Among 9 crystals that contain indium, one with a bulk modulus of 209.2 GPa, within 6.0 GPa, is sought. Calculations use PBEsol in VASP, for one candidate at a time. The volume per atom of each candidate is known from earlier calculations. The values are listed below.

| candidate | volume per atom (Å³) |
|---|---|
| Ga3InN4 (P-43m) | 12.3 |
| In3Sb (Fm-3m) | 26.1 |
| Sc2AlInN4 (Pmmm) | 10.9 |
| Al3InN4 (P-43m) | 11.6 |
| Al3InN4 (P4/mmm) | 9.6 |
| GaIn2N3 (Immm) | 11.6 |
| NaInO (P4/mmm) | 16.6 |
| GaIn2P3 (I-4m2) | 23.5 |
| Ga2InSb3 (Imm2) | 30.5 |

The choice follows a trend seen in earlier results for crystals that contain indium. Those with a larger volume per atom mostly have a lower bulk modulus.

1. The search begins with Al3InN4 (P4/mmm), which gives a bulk modulus of 227.2 GPa.
2. Since the result is too high, Al3InN4 (P-43m) comes next. Its volume per atom of 11.6 Å³ is larger. The calculation gives 183.0 GPa.
3. By a straight line through the last two results, the target needs a volume per atom of about 10.4 Å³. We pick Sc2AlInN4, whose volume per atom of 10.9 Å³ is closest. It gives 209.1 GPa.

This is the crystal that was sought.